### Screening crystals of space group Pmmm that contain oxygen by net spin moment per atom

Goal: among 9 crystals of space group Pmmm that contain oxygen, find one with a net spin moment per atom of 0.21 μB, within 0.04 μB. Net spin moment per atom is calculated one candidate at a time with PBE+U in VASP. Earlier calculations supply volume per atom for all candidates, listed below.

\begin{tabular}{lr}
\hline
candidate & volume per atom (Å³) \\
\hline
Ba3SrV4O12 & 12.50 \\
Ca2YMn3O7 & 13.39 \\
Sr2LuMn3O7 & 13.61 \\
Ba2YMn3O7 & 14.60 \\
Ba2ScMn3O7 & 14.03 \\
SrCaNi2O4 & 13.10 \\
Ba2LuMn3O7 & 14.32 \\
Sr2LaMn3O7 & 14.50 \\
Ba3CaV4O12 & 12.38 \\
\hline
\end{tabular}

Guide for the selection: in earlier results for crystals of space group Pmmm that contain oxygen, volumes per atom and net spin moments per atom mostly rise together.

Starting with Ba2YMn3O7, the net spin moment per atom comes out as 1.05 μB. Result too high. Next candidate Ca2YMn3O7, volume per atom 13.39 Å³, smaller than before. Result 1.00 μB. This is too high, so a crystal with a smaller volume per atom comes next: Ba3CaV4O12, whose volume per atom is 12.38 Å³. It gives 0.20 μB. This crystal is the one the search was looking for.